The aim is to find the share of As replaced by Sb at which BAs (zinc blende) has a mean nearest-neighbour distance of 2.18 Å, to within 0.01 Å. I use PET-OMAD-S in UPET. Runs are available at 0, 33.3, 66.7, 83.3 and 100 % and at no other settings.

My first run is at 33.3 %. It gives 2.09 Å.

That is too low, and one run does not show which way to go, so I try 66.7 %. It gives 2.14 Å.

The linear estimate from the last two runs is about 93 %. I run the closest setting, 100 %, and get 2.26 Å.

A linear estimate from the two latest runs gives about 78 %. The closest setting I can use is 83.3 %. It gives 2.18 Å.

The value is close enough to 2.18 Å, so I end the search after four runs.